The goal is a band gap of 1.19 eV, with a tolerance of 0.05 eV, among 11 crystals that contain calcium. We work through them one by one with LDA calculations in FLEUR MaX-R8.1. We took the structures as relaxed with PBEsol and then ran the calculations on them.

Here's the mean atomic mass of each candidate, known before we start.

```
candidate	mean atomic mass (u)
Ca3BiN (Pm-3m)	68.64
Ca4SbAsSe (P3m1)	62.28
CaCl2 (Pnnm)	36.99
CaPb3 (Cu3Au type)	165.42
CaCd (CsCl type)	76.24
CaFe2As2 (I4/mmm)	60.32
Ca6As2PI3 (C2/m)	66.83
CaTi2ZnO6 (P4/mmm)	29.72
CaZn2SbP (P3m1)	64.71
Ca2SbCl (P3m1)	59.34
CaAu2Si2 (I4/mmm)	98.04
```

We can lean on what is known for crystals that contain calcium. There, those with a higher mean atomic mass have mostly shown a smaller band gap, and this guides the choice. First we calculate CaCl2. The result is 5.08 eV. Since that's too high, we look for a higher mean atomic mass. For CaAu2Si2 the mean atomic mass is 98.04 u, and the result is 0.00 eV. The linear estimate says a mean atomic mass of about 83.74 u. The best match left is CaCd, with 76.24 u, and it comes out at 0.00 eV. We're under the target, so the next candidate should have a lower mean atomic mass. Ca2SbCl has 59.34 u, and it comes out at 1.21 eV. This is close enough to the target of 1.19 eV, so the search can stop with this crystal.